**Finding a target ionisation energy within films that contain lithium**

The question is which of 13 films that contain lithium reaches an ionisation energy of 6.464 eV, within 0.090 eV. I compute the candidates one by one with PBE in GPAW 26.7.0. For each candidate, the band gap is available from earlier calculations:

| candidate | crystal structure | film | band gap (eV) |
|---|---|---|---|
| Li2ICl(11-20) | R-3m | 4.0 Å | 4.38 |
| CsLiBr2(100) | P4/nmm | 15.7 Å | 4.22 |
| LiGaAsI(11-20) | R3m | 8.3 Å | 1.37 |
| Li2ScBiS4(010) | C2/m | 3.8 Å | 2.86 |
| LiBC5(010) | – | 12 Å, C at the surface | 0.26 |
| LiAg3Cl4(100) | C2/m | 12.8 Å | 1.75 |
| LiAlS2(11-20) | R3m | 3.8 Å | 3.53 |
| Li3PSe2S2(100) | P-42_1m | 15.4 Å | 1.86 |
| Li3P(11-20) | P6_3/mmc | 10.6 Å | 0.95 |
| LiScS2(11-20) | R-3m | 5.5 Å | 1.04 |
| Li5H2I3(110) | – | 11 Å, H at the surface | 2.71 |
| Li2AgSb(100) | Cmcm | 8.1 Å | 0.45 |
| LiGaTe2(11-20) | R3m | 6.6 Å | 1.12 |

Among films that contain lithium, those with a larger band gap have mostly shown a higher ionisation energy in earlier results. I relied on this when selecting candidates.

LiBC5(010) comes first, and its ionisation energy is 5.210 eV.

To bring the value up, I pick Li3PSe2S2(100), with a larger band gap (1.86 eV), and get 5.915 eV.

Drawing a straight line through the last two results, I expect the target at a band gap of about 3.11 eV. Li2ScBiS4(010), with 2.86 eV, is nearest and gives 5.807 eV.

The result for Li2ScBiS4(010) moved away from the target, against the rule of thumb, so the band gap is not all that counts. I continue the search. Since the value is below the target, I choose LiAlS2(11-20), whose band gap is larger at 3.53 eV. Its result is 6.443 eV.

This is the crystal I was looking for.